Tuning the band gap of BaSrTi2O6 (Pm) by pressure

The aim is to find the pressure at which the band gap of BaSrTi2O6 (Pm) reaches 2.401 eV, within 0.010 eV. This is determined by a series of r2SCAN calculations in GPAW 26.7.0. The geometries were taken from an earlier relaxation with PBE. Within this study, a crystal can be evaluated at 0, 2, 4 and 6 GPa only.

At 0 GPa, the initial calculation yields 2.606 eV.

The first run lay at the limit of the available settings, and its value is too high. Of the settings left, 4 GPa is taken next. The result is 2.455 eV.

A linear estimate from the last two runs places the target near 5.4 GPa. The closest setting available is 6 GPa, which yields 2.402 eV.

This is within the tolerance around the target, and no further runs are needed. The search required three runs in total.